Picking a crystal by its density from among crystals of space group P2_1/m that contain oxygen

Among 10 crystals of space group P2_1/m that contain oxygen, I looked for a density of 5.664 g/cm³ to within 0.200 g/cm³, calculating one candidate at a time with MACE-MPA-0 in MACE 0.3.16.

For every candidate, the mean atomic mass is already known:

| candidate | mean atomic mass (u) |
|---|---|
| Li4H3IO3 | 18.7 |
| BeAlGaO4 | 24.2 |
| Li4H3BrO3 | 14.4 |
| LaLuO3 | 72.4 |
| LiClO3 | 18.1 |
| MgCuO2 | 30.0 |
| LaAsO3 | 52.4 |
| Li4H3ClO3 | 10.4 |
| LaHO2 | 43.0 |
| Na2SiSnCO7 | 26.4 |

Among crystals of space group P2_1/m that contain oxygen, earlier results suggest that a higher mean atomic mass mostly goes with a higher density. That gave me a way to choose. I began with BeAlGaO4 and got 3.619 g/cm³. Since the value is too low, I chose LaHO2, with a mean atomic mass of 43.0 u, which is higher. The result is 5.193 g/cm³. Fitting a straight line to the last two results suggests a mean atomic mass of about 48.6 u. The nearest remaining candidate, LaAsO3 with 52.4 u, gives 5.949 g/cm³. After three runs, the search ends without a match. Going by the results so far and the rule I used to steer the search, the crystal I was after should have a mean atomic mass between 43.0 u and 52.4 u. Yet none of the candidates I had not tried falls in that range. The closest I came was LaAsO3, at 5.949 g/cm³.